## Screening crystals that contain niobium for a specified longitudinal speed of sound

The aim is to identify, among 14 crystals that contain niobium, a crystal whose longitudinal speed of sound is 7.3 km/s to within 0.1 km/s. Candidates are calculated one after another with PET-OMAD-S using UPET 0.3.1.

The mean nearest-neighbour distance of each candidate is known from earlier calculations and is listed below.

| candidate | structure | mean nearest-neighbour distance (Å) |
|---|---|---|
| NbMo3 | Cmmm | 2.7038 |
| TaNb3Ru4Sb4 | P-43m | 2.6500 |
| Zr2Ti4NbN7 | R-3m | 2.1526 |
| NbMo3 | P4/mmm | 2.7296 |
| HfNbSiGe | Pmm2 | 2.6362 |
| Nb8C5N | Cmmm | 2.1587 |
| TaNb2CN2 | P-6m2 | 2.2100 |
| Ta3NbC4 | P4/mmm | 2.2079 |
| TaNbMo2 | Cmm2 | 2.7136 |
| ZrNb2 | Fmmm | 2.7493 |
| Ta3Nb3PN5 | C2 | 2.2034 |
| NbN | rock salt | 2.1896 |
| TaNbSi2C4 | P3m1 | 1.9538 |
| HfNbN2 | P-6m2 | 2.2109 |

The search draws on a tendency seen in earlier results for crystals that contain niobium, where those with a larger mean nearest-neighbour distance mostly have a lower longitudinal speed of sound.

The first candidate is Ta3Nb3PN5, with a longitudinal speed of sound of 6.8 km/s. This result is too low. A crystal with a smaller mean nearest-neighbour distance is therefore next. This is Nb8C5N, with a mean nearest-neighbour distance of 2.1587 Å. It gives 7.3 km/s. The result is close enough to 7.3 km/s, so this is the crystal that was looked for. The search took two runs.